This page records a search among 12 films with (10-10) faces for an ionisation energy of 5.070 eV, with a tolerance of 0.060 eV. Each candidate is calculated in turn with LDA in GPAW 26.7.0. The geometries used here come from an earlier relaxation with PBE.

From previous calculations, the band gap of each candidate is as follows.

```
candidate,crystal structure,film,band gap (eV)
GaN(10-10),wurtzite,5.6 Å,1.830
Si(10-10),R-3,"8.9 Å, H-capped",0.739
GaSb(10-10),wurtzite,15.2 Å,0.307
BN(10-10),wurtzite,8.8 Å,3.670
SiC(10-10),wurtzite,"10.7 Å, H-capped",2.783
NaS(10-10),P-62m,17.7 Å,0.205
ZnO(10-10),wurtzite,8.5 Å,0.994
Si5PbC6(10-10),P31m,9.6 Å,1.486
CdSe(10-10),wurtzite,15.2 Å,0.870
AlP(10-10),wurtzite,13.5 Å,1.683
MgZnSe2(10-10),P6_3mc,10.8 Å,1.323
MgZnO2(10-10),R-3m,5.3 Å,0.916
```

The choice is guided by earlier results for films with (10-10) faces, in which candidates with a larger band gap mostly have a higher ionisation energy.

For GaSb(10-10), the first candidate, the calculated ionisation energy is 4.693 eV.

The value falls short of the target, which points to a larger band gap. The next candidate is CdSe(10-10), with 0.870 eV, giving 5.965 eV.

The last two results, taken on a straight line, reach the target at a band gap of approximately 0.474 eV. The candidate closest to this value is Si(10-10) (0.739 eV), for which the result is 4.802 eV.

We have stopped the search here. The closest value we found was 4.802 eV, for Si(10-10), whereas the results to date and the guiding rule put the band gap of the wanted crystal between 0.739 eV and 0.870 eV. None of the candidates not yet tried lies within that window.